**Finding a target formation energy among crystals that contain magnesium**

Candidates are 11 crystals that contain magnesium. Want formation energy at −1.875 eV/atom, within 0.090 eV/atom. MACE-MPA-0 in MACE 0.3.16, one at a time. The table lists the mean nearest-neighbour distance for each candidate. These values come from earlier calculations.

| candidate | mean nearest-neighbour distance (Å) |
|---|---|
| MgZn3TeS3 (P3m1) | 2.41 |
| MgB2C2 (Pnnm) | 1.71 |
| MgZrB2O6 (R-3) | 1.54 |
| Mg8ZnCdO10 (R-3m) | 2.14 |
| MgZnCd2S4 (P222_1) | 2.44 |
| MgO2 (Pa-3) | 1.72 |
| MgCdSn2O4 (Imm2) | 2.10 |
| MgSn2O4 (Imma) | 2.11 |
| Mg3BiAs2P (P-6m2) | 2.61 |
| MgHg3SO3 (P3m1) | 2.20 |
| Mg2Pb3As3 (P4mm) | 2.99 |

We pick using a trend seen before in crystals that contain magnesium. Those with a larger mean nearest-neighbour distance mostly have a higher formation energy. The trend is not assumed beyond crystals that contain magnesium.

First candidate: MgZnCd2S4. Formation energy: −0.877 eV/atom. Over target, so smaller mean nearest-neighbour distance next. Candidate MgCdSn2O4, mean nearest-neighbour distance 2.10 Å. Result: −1.531 eV/atom. The value is too high. With a smaller mean nearest-neighbour distance of 1.72 Å, MgO2 is next and gives −1.839 eV/atom. This is the crystal we were looking for. The search ends.